One at a time, 9 crystals of space group P-6m2 are calculated with MACE-MPA-0 in MACE until one shows a density of 11.65 g/cm³, within 0.30 g/cm³.

The following table gives the known mean atomic mass of each candidate.

| candidate | mean atomic mass (u) |
|---|---|
| Mg2ZnO3 | 27.0 |
| Co2Rh | 73.6 |
| Co6WMo | 79.2 |
| TiGeO4 | 30.7 |
| HfGeO4 | 52.5 |
| TiAu | 122.4 |
| Mn2TeSe | 79.1 |
| Co4SiGe | 56.1 |
| Sc2TiN2O2 | 28.3 |

Among crystals of space group P-6m2, a higher mean atomic mass has mostly gone with a higher density in earlier results, and this guides the search.

First comes Mg2ZnO3, with a density of 3.92 g/cm³.

Next, because the value is too low, comes Mn2TeSe, whose mean atomic mass of 79.1 u is higher. Its result is 6.03 g/cm³.

Too low a result calls for a higher mean atomic mass, and TiAu, with 122.4 u, gives 11.53 g/cm³.

The crystal thus meets the target within the tolerance, and the search ended.